### Which of the crystals that contain germanium has the wanted effective electron mass

An effective electron mass of 0.101 mₑ, within 0.020 mₑ, is wanted from one of 10 crystals that contain germanium. Calculations with LDA in SIESTA test the candidates one after another. Before these calculations, each structure was relaxed with rev-vdW-DF2.

From earlier calculations, the candidates have these band gaps:

```json
[
  {"candidate": "MgGeO2", "structure": "Cm", "band gap (eV)": 1.4},
  {"candidate": "GePbO2", "structure": "Cmc2_1", "band gap (eV)": 1.5},
  {"candidate": "ZrGeO3", "structure": "I4/m", "band gap (eV)": 1.8},
  {"candidate": "Ge4Se3S", "structure": "Pm", "band gap (eV)": 0.7},
  {"candidate": "GeS", "structure": "Pnma", "band gap (eV)": 1.0},
  {"candidate": "GeBiSbTe4", "structure": "P2_1/m", "band gap (eV)": 0.3},
  {"candidate": "ScGe2SbS5", "structure": "P3m1", "band gap (eV)": 0.8},
  {"candidate": "Ge3SnSe4", "structure": "Pm", "band gap (eV)": 0.6},
  {"candidate": "CdGeSn2O4", "structure": "Cm", "band gap (eV)": 0.8},
  {"candidate": "Sc2Ge2O5", "structure": "P-3m1", "band gap (eV)": 1.0}
]
```

Earlier results on crystals that contain germanium show band gap and effective electron mass rising together in most cases. So a larger band gap points to a larger effective electron mass. The first candidate is Ge3SnSe4. Its effective electron mass comes out as 0.218 mₑ. We need to come down, so we choose GeBiSbTe4, whose band gap is smaller, at 0.3 eV. This gives 0.111 mₑ. The target was 0.101 mₑ, and this crystal meets it. We stop after two runs.